### A target volume per atom among crystals of space group Pmmm

Our target is a volume per atom of 11.359 Å³, within 0.200 Å³, among 12 crystals of space group Pmmm. The volume per atom is calculated one crystal at a time with EAM in LAMMPS.

Here are the candidates with their known mean atomic mass:

| candidate | mean atomic mass (u) |
|---|---|
| Fe2CoPt | 91.4 |
| NiAgW2 | 133.6 |
| Fe2CoPd | 69.3 |
| Fe3Ni8Pt | 69.3 |
| Fe2CoNi | 57.3 |
| CoCu7 | 63.0 |
| CoCu3 | 62.4 |
| FeCoNi2Pd2Pt2 | 104.4 |
| Fe2Co3Ag3 | 76.5 |
| Ta3W5 | 182.8 |
| Fe3Co3Pt2 | 91.8 |
| TiTaMo2 | 105.2 |

The choice is guided by earlier results for crystals of space group Pmmm, in which those with a higher mean atomic mass mostly have a larger volume per atom.

The first candidate is Fe2CoPt, and its volume per atom comes out as 11.937 Å³.

The value is too high. Going to a lower mean atomic mass, the next candidate is Fe2Co3Ag3 at 76.5 u, giving 13.828 Å³.

This goes against the rule of thumb: Fe2Co3Ag3 takes us further from the target. The mean atomic mass is only part of the story, so we keep looking. Since the result is above the target, we pick Fe2CoNi, with a lower mean atomic mass of 57.3 u. Result: 11.369 Å³.

That is within the tolerance, so the search is over.